At which strain along [001] under uniaxial stress does the volume per atom of ZnS (zinc blende) come to 19.752 Å³, within 0.005 Å³? Calculations with Stillinger-Weber in LAMMPS 22 Jul 2025 answer this. Runs are possible at -3, -2, -1 and 0 % only.

At -1 %, the first calculation gives 19.709 Å³. So far the result is too low, and stretching a crystal usually gives it more volume. The next run therefore uses 0 % and yields 19.749 Å³. This result is close enough to 19.752 Å³, and the search ends after two runs.